The ionisation energy is to be calculated, candidate by candidate, for 12 films that contain oxygen until one matches 7.207 eV within 0.100 eV. All runs use HSE03 in the unnamed plane-wave code. Before the calculations, each crystal structure was relaxed with PBEsol. Previous calculations provide the following values of band gap for the candidates:

| candidate | crystal structure | film | band gap (eV) |
|---|---|---|---|
| Zn2CuGeO4(110) | – | 8 Å, Ge at the surface | 2.337 |
| YNbO4(100) | P2_1 | 5.1 Å | 3.919 |
| Sc2TiSiO7(010) | Cm | 8.7 Å | 5.432 |
| ZnCdO2(11-20) | P3m1 | 5.1 Å | 2.286 |
| TiO2(001) | P4_2/mnm | 8.8 Å | 3.814 |
| Li10V3Al5Co2O20(100) | – | 10 Å, Co at the surface | 0.380 |
| ZrSeO(001) | P2_13 | 11.6 Å | 2.133 |
| ScZnGaO4(11-20) | R3m | 4.9 Å | 3.811 |
| AlBiO3(11-20) | R-3 | 5.0 Å | 3.770 |
| Li2VAlO4(100) | – | 10 Å, V at the surface | 2.651 |
| MgZn2CuO4(110) | – | 8 Å, Mg at the surface | 2.776 |
| ZrTiO4(100) | Pmn2_1 | 7.8 Å | 5.251 |

Among films that contain oxygen, previous calculations indicate that those with a larger band gap tend to have a higher ionisation energy. The search uses this trend. We start with Li2VAlO4(100), which gives 4.206 eV. Too low: the next candidate needs a larger band gap. Sc2TiSiO7(010), at 5.432 eV, yields 7.303 eV. This is the crystal sought, and the search ends after two runs.